Which of 15 crystals that contain barium has a formation energy of -0.76 eV/atom, within 0.10 eV/atom? To answer this, the formation energy is calculated for one candidate at a time with r2SCAN in VASP.

The table below gives the mean nearest-neighbour distance of each candidate, taken from earlier calculations.

| candidate | mean nearest-neighbour distance (Å) |
|---|---|
| Ba2TaGaO6 (Fm-3m) | 2.18 |
| BaNaZrBiO6 (P4/nmm) | 2.24 |
| Ba3Si6N2O12 (P-3) | 1.77 |
| Ba2In2O5 (Ima2) | 2.22 |
| Ba2AuSbTe4 (Pmmm) | 3.23 |
| BaSnF6 (R-3m) | 2.08 |
| Ba3In2O6 (I4/mmm) | 2.25 |
| Ba2SrCaZr4O12 (I4/mmm) | 2.25 |
| BaSrZr2O6 (Amm2) | 2.24 |
| Ba4Y2ScSbSe10 (Cm) | 2.87 |
| BaPbPI (Pmm2) | 2.98 |
| BaZr2PbO6 (Cmcm) | 2.22 |
| Ba4Ge2Te3Se4S (Pm) | 2.65 |
| BaZrPI (R3m) | 2.88 |
| Ba2HfRuO6 (Fm-3m) | 2.19 |

For crystals that contain barium, previous results indicate that the mean nearest-neighbour distance and the formation energy tend to rise together, a larger mean nearest-neighbour distance mostly accompanying a higher formation energy. The next candidate is chosen with this in mind.

First, BaSrZr2O6 is calculated, giving a formation energy of -3.62 eV/atom. That falls short, so the next candidate is Ba2AuSbTe4, with a larger mean nearest-neighbour distance of 3.23 Å. The calculation gives -0.82 eV/atom. The search therefore ends here, after two runs, with this crystal as the answer.